# SnO2 (Fd-3m): band gap as controlled by thickness of a film with (001) faces

Target: a band gap of 1.68 eV ± 0.01 eV for SnO2 (Fd-3m). The setting varied is thickness of a film with (001) faces, and each run is an LAK calculation in VASP. Structures were taken as relaxed with r2SCAN prior to the calculations reported here. The available settings are limited to 4.5, 6.7, 9 and 11.2 Å.

Starting at 11.2 Å, the value obtained is 1.65 eV.
An undershoot at the very first run, which used the outermost setting, leaves a single direction open. Moving one step in that direction, to 6.7 Å, gives 1.68 eV.
This meets the target within the tolerance, and the search finished after two runs.